### A search of films with (100) faces for a given minimum direct gap

Among 13 films with (100) faces, which has a minimum direct gap of 3.3 eV, within 0.1 eV? We calculate the minimum direct gap for one candidate after another with r2SCAN in the unnamed plane-wave code. Values of mean nearest-neighbour distance for the candidates, known from earlier calculations, are given in the table.

```
candidate	crystal structure	film	mean nearest-neighbour distance (Å)
Si2Ge3C(100)	Imm2	9.1 Å	2.0521
LiLaTiO4(100)	P4/nmm	3.8 Å	1.9766
MgZn2Hg2Te5(100)	I-4m2	6.7 Å	2.6922
Sr2MgSb2(100)	Cmc2_1	9.5 Å	2.9863
AlGaTeO6(100)	P-42_1m	9.1 Å	1.8745
Ba2Cu2O3(100)	C2/m	6.5 Å	1.9718
Zn2CdTe3(100)	I-4m2	4.4 Å	2.6055
Sr2TiO4(100)	I4/mmm	7.7 Å	2.0768
ZnAlNO(100)	Pca2_1	8.2 Å	1.8133
Sr2ZnAsP(100)	Cmc2_1	8.4 Å	2.6149
TiO2(100)	P2_1/c	4.7 Å	1.8342
WO3(100)	P4/ncc	5.2 Å	1.7541
SiO2(100)	rutile	10.6 Å	1.7327
```

Among films with (100) faces, a larger mean nearest-neighbour distance mostly goes with a smaller minimum direct gap, according to earlier results. The search uses this rule.

We begin with Si2Ge3C(100) and obtain 0.3 eV. This is too low, so a crystal with a smaller mean nearest-neighbour distance is tried next: SiO2(100), whose mean nearest-neighbour distance is 1.7327 Å. It gives 5.6 eV. The line through the two most recent results reaches the target near a mean nearest-neighbour distance of 1.8713 Å. We take AlGaTeO6(100) (1.8745 Å) and obtain 1.8 eV. Drawing a straight line through the last two points gives a target mean nearest-neighbour distance of about 1.8185 Å. The candidate closest to this is ZnAlNO(100), with 1.8133 Å. It yields 2.3 eV. The result is below target, so a smaller mean nearest-neighbour distance is called for. WO3(100) has 1.7541 Å and comes out at 3.3 eV. This is the required crystal. The search took five runs.